Identification of a crystal of prescribed maximum zone-centre phonon frequency without LO shift among crystals of space group P6_3/mmc

The task is to find, among 9 crystals of space group P6_3/mmc, one whose maximum zone-centre phonon frequency without LO shift equals 405.3 cm⁻¹ within 20.0 cm⁻¹. Each candidate is calculated in turn with the unnamed plane-wave code at the PBEsol level.

Values of the volume per atom are available for all candidates from earlier calculations. They are set out in the following table.

| candidate | volume per atom (Å³) |
|---|---|
| ZrP | 18.12 |
| CuAgSi | 14.31 |
| AlW2N | 12.64 |
| CaCuAs | 19.30 |
| Nb4SiC3 | 12.33 |
| LuTaN2 | 11.35 |
| LiTaO2 | 9.41 |
| Ta2Al3Ni | 14.45 |
| BaZrS3 | 24.33 |

The choice is guided by earlier results for crystals of space group P6_3/mmc, in which the maximum zone-centre phonon frequency without LO shift is mostly lower where the volume per atom is larger.

The search is begun with Nb4SiC3, for which 651.4 cm⁻¹ is obtained.

The value exceeds the target. Next, CaCuAs is chosen for its larger volume per atom (19.30 Å³), and 244.2 cm⁻¹ is obtained.

A straight line through the last two results puts the target at a volume per atom of about 16.54 Å³. Of the remaining candidates, ZrP comes nearest (18.12 Å³) and gives 391.7 cm⁻¹.

The search is ended here, since this crystal is the one sought. It was found after three runs.